Calculations with the unnamed code at the rVV10 level were used to find the pressure for which the band gap of H4CN2O (P-42_1m) lies within 0.01 eV of 4.80 eV. Only a fixed set of settings could be run, namely 0, 2, 4 and 6 GPa.

The first run, at 0 GPa, gave 4.69 eV.

Since the first result, taken at the outermost setting, was too low, only one direction was left to explore. The next run used 2 GPa and returned 4.80 eV.

With this value inside the tolerance, I ended the search, having made two runs.